ZrHfCo4Si4 (Cmmm): pressure required for a target density

Calculations with PBE in GPAW serve to find the pressure at which the density of ZrHfCo4Si4 (Cmmm) equals 7.89 g/cm³ within 0.04 g/cm³. Runs could be performed at 0, 2.5, 5 and 10 GPa and at no other settings.

The first run, at 0 GPa, gives 7.59 g/cm³. It is known that pressure raises the density. As the current value is too low, the next run uses 5 GPa and gives 7.78 g/cm³. Drawn through the last two runs, a straight line meets the target at about 7.9 GPa. The next run is at 10 GPa, the nearest setting, and gives 7.96 g/cm³. Between the neighbouring settings 5 GPa and 10 GPa the value passes through the target of 7.89 g/cm³, but neither result is within the tolerance. Of the two, 10 GPa comes closest, with 7.96 g/cm³. Interpolating linearly, the target would be reached near 8.1 GPa.